Among crystals of four elements, one crystal with the wanted minimum direct gap

Calculations with PBE in SIESTA 5.4.2 are made for one candidate after another, to find which of 10 crystals of four elements has a minimum direct gap of 2.57 eV within 0.09 eV.

The table below lists the mean nearest-neighbour distance for each candidate, taken from earlier calculations.

```
candidate,structure,mean nearest-neighbour distance (Å)
Mg4SiSnO8,F-43m,1.9041
Hg3PClO4,P2_13,1.9535
BaSrHf2O6,Imm2,2.2132
MgZn2SnO4,P-42m,2.0702
CaTi2PbO6,P4/mmm,2.1134
LaTa2AlO8,C2,1.9430
Na2BrClO6,Cm,1.7889
LaTaN2F2,Cmc2_1,2.1002
ZrSiGeO6,P2,1.7204
YSc2Ga2N5,R-3m,2.2398
```

The choice is guided by earlier results for crystals of four elements: in these, a larger mean nearest-neighbour distance mostly accompanies a smaller minimum direct gap.

The search begins with YSc2Ga2N5. Its minimum direct gap is calculated as 1.65 eV.

This is too low, so a crystal with a smaller mean nearest-neighbour distance is taken next: LaTaN2F2, whose mean nearest-neighbour distance is 2.1002 Å. It gives 2.60 eV.

With 2.60 eV, LaTaN2F2 meets the target of 2.57 eV. In all, two runs were made.